**Selecting crystals of space group Immm by Young's modulus**

Goal: find, among 10 crystals of space group Immm, a crystal whose Young's modulus is within 10.0 GPa of 314.0 GPa. The Young's modulus of each candidate is calculated separately with PET-OMat-S in UPET. The table below lists the formation energy of every candidate, taken from earlier calculations.

```
candidate,formation energy (eV/atom)
Pt2Os,0.13
Hf3C2N,-1.34
TaNbSi2,-0.26
NiCuAu2Sn2,-0.12
Sc4InN5,-1.50
Hf2NiRu,-0.57
Zr2VC3,-0.65
NbWSi2,-0.04
Hf2VC3,-0.73
Ti2VC3,-0.75
```

Among crystals of space group Immm, a higher formation energy has mostly gone with a lower Young's modulus in earlier results, and the search uses this as a guide.

Candidate 1, Hf2NiRu, yields 144.3 GPa. Too low. Next is Sc4InN5, whose formation energy is lower at -1.50 eV/atom. Result: 313.6 GPa. This crystal meets the target of 314.0 GPa, and the search stops here.